Which biaxial strain in the (001) plane gives BaSn2PbO6 (P4/mmm) a band gap of 1.305 eV? A deviation of up to 0.030 eV is accepted. The band gap is calculated with r2SCAN in VASP. The structures were relaxed beforehand with PBE. Calculations can be done for -1.6, -0.8, 0, +0.8 and +1.6 % and for no other setting.

A first calculation at +1.6 % gives 1.043 eV. The value from the first run is too low. That run used an extreme setting, so every remaining setting lies on one side. We try +0.8 % next and get 1.176 eV. A straight line through the last two results points to +0.02 %. The nearest setting we can use is 0 %. It gives 1.312 eV. This meets the target, 1.305 eV, within the tolerance. The search took three runs.